# A search among crystals that contain tin for a crystal with a given effective hole mass

Among 10 crystals that contain tin, we seek one whose effective hole mass equals 0.60 mₑ within 0.05 mₑ, evaluating the candidates one after another with LDA (VWN) in FLEUR. All structures had previously been relaxed with PBE+D3(BJ), a different method from the one used for the properties.

Values of the minimum direct gap from earlier calculations are available for all candidates and appear in the table that follows.

```
candidate,structure,minimum direct gap (eV)
PtSnS4,P3m1,1.35
CdSnS2,R3m,0.66
Sn3Se4S2,R3,0.74
ZrSnSe2S2,P3m1,1.03
PtSn2S6,P-3m1,1.38
Sn3SeS5,P3m1,1.00
SiSn3S8,P-3m1,1.23
HgSnS3,R-3,0.38
SnPbO2,P4mm,1.73
ZnSnO2,I4mm,1.23
```

Among crystals that contain tin, a larger minimum direct gap has mostly gone with a larger effective hole mass in earlier results, which helped direct the search.

1. The first calculation, for CdSnS2, yields 0.40 mₑ.
2. The value falls short of the target, so the next candidate has a larger minimum direct gap. This is Sn3Se4S2, with 0.74 eV, and it gives 0.60 mₑ.

Its value matches the target of 0.60 mₑ within the tolerance, so this crystal is the one the search was looking for.